The task is to find which of 12 films with (11-20) faces that contain chlorine has a surface energy of 0.203 J/m², within 0.010 J/m². The surface energy is calculated for one candidate at a time with PBEsol in VASP. For each candidate, the mean nearest-neighbour distance is already known from earlier calculations:

```
candidate,crystal structure,film,mean nearest-neighbour distance (Å)
Ca2SbCl(11-20),P3m1,4.6 Å,2.79
Cd2AsCl(11-20),P3m1,6.6 Å,2.55
Mg2PCl(11-20),P-6m2,13.4 Å,2.54
Cs2TiPCl(11-20),P-6m2,4.3 Å,2.92
CsClO3(11-20),R3m,12.7 Å,1.83
K2BrCl(11-20),R-3m,6.8 Å,3.12
Ba2PCl(11-20),R-3m,4.6 Å,2.95
Cd2PCl(11-20),P3m1,4.3 Å,2.46
LiAgCl2(11-20),R3m,8.0 Å,2.35
Ag2BrCl(11-20),R-3m,3.9 Å,2.51
LuYPCl(11-20),R3m,7.8 Å,2.66
MgCdAsCl(11-20),P3m1,4.4 Å,2.47
```

In films with (11-20) faces that contain chlorine, the surface energy is mostly higher when the mean nearest-neighbour distance is larger, as earlier results show. The search uses this trend to pick candidates.

1. The first candidate is Ba2PCl(11-20), with a surface energy of 0.512 J/m².
2. Since the value is above the target, a crystal with a smaller mean nearest-neighbour distance is chosen next. This is Cd2AsCl(11-20), at 2.55 Å, and it gives 0.200 J/m².

This crystal meets the target of 0.203 J/m², found after two runs.